We look for the pressure at which Te (Pm-3m) has a volume per atom of 30.803 Å³, within 0.090 Å³, using PBEsol in VASP. Keep in mind that runs can be done only at 0, 1, 2 and 4 GPa.

The first run, at 0 GPa, gives 31.345 Å³. The value so far is too high. Since pressure lowers the volume per atom, the next run uses 2 GPa, which gives 30.377 Å³.

From the last two runs, a linear estimate places the target at about 1.1 GPa. At 1 GPa, the nearest available setting, we obtain 30.840 Å³. That is close enough to the target of 30.803 Å³, and the search stops.

The runs described above are listed here in the sequence in which they were done.

```
pressure (GPa)  volume per atom (Å³)
0                             31.345
2                             30.377
1                             30.840
```